Selecting from films that contain oxygen a crystal with a required electron affinity

Out of 12 films that contain oxygen, I looked for one with an electron affinity of 4.21 eV, within 0.10 eV. Each candidate was calculated in turn using HSEsol in VASP. Prior to the calculations reported here, each structure was relaxed with r2SCAN.

For each of the candidates, the band gap is known from previous calculations. These values are given below.

```
candidate         crystal structure    film  band gap (eV)
LiGaPb2O6(10-10)              P-31m  14.0 Å           1.27
Sr2TiSnO6(100)                 I4/m  11.2 Å           4.18
Sc2HfGeO7(010)                   Cm   8.8 Å           5.57
ScInO3(11-20)                   R3c  10.8 Å           3.41
Ta2O5(001)                     C2/c   5.4 Å           4.09
CdO(11-20)                 wurtzite   5.5 Å           2.00
HfTiO4(100)                   I-4m2   3.9 Å           5.35
TiGeO4(010)                    Cmmm   6.5 Å           3.31
Y2ScAlO6(11-20)               P-6m2   7.1 Å           4.61
ZrTiO4(010)                  P2_1/m   7.7 Å           5.37
HfSnO4(010)                    Pnc2   9.8 Å           3.95
SrBiIO2(100)                   Cmcm  11.7 Å           2.56
```

Previous results indicate that, for films that contain oxygen, those with a larger band gap tend to have a smaller electron affinity. I used this to select the candidates. For the first candidate, Y2ScAlO6(11-20), the electron affinity is 1.54 eV. Since the result is too low, I moved to CdO(11-20), whose band gap is smaller at 2.00 eV, and this gives 4.64 eV. Based on a straight line through the last two results, the band gap needed is about 2.36 eV. The closest remaining candidate is SrBiIO2(100) (2.56 eV), giving 4.25 eV. As this falls within the tolerance, this crystal is the one sought, and no further crystals were examined.